Candidates come from a set of 10 crystals of space group P2/m, and PET-OMat-S calculations in UPET 0.3.1 give the shear modulus of each in turn until one reaches 94.6 GPa, within 3.0 GPa. The following table lists the formation energy for each candidate, taken from earlier calculations.

| candidate | formation energy (eV/atom) |
|---|---|
| TiNb2N3 | -1.196 |
| Ba2Mg3Hf2Co2 | 0.144 |
| Co3Ni4Pt | -0.034 |
| Hf4Si3Ge | -0.461 |
| SrCaMg4Sb4 | -0.723 |
| HfNb2MoN4 | -0.929 |
| Fe3Co3Ni2 | 0.003 |
| Y3Sc2InN6 | -1.450 |
| Pb3SeS2 | -0.550 |
| CoOsSb4 | -0.072 |

Earlier results for crystals of space group P2/m show that those with a higher formation energy mostly have a lower shear modulus. This guides the choice of the next candidate.

We start with Y3Sc2InN6, which gives 108.0 GPa. This is too high, so the next candidate has a higher formation energy: TiNb2N3, at -1.196 eV/atom. It gives 95.5 GPa. With this result, the crystal matches the target, and the search finishes.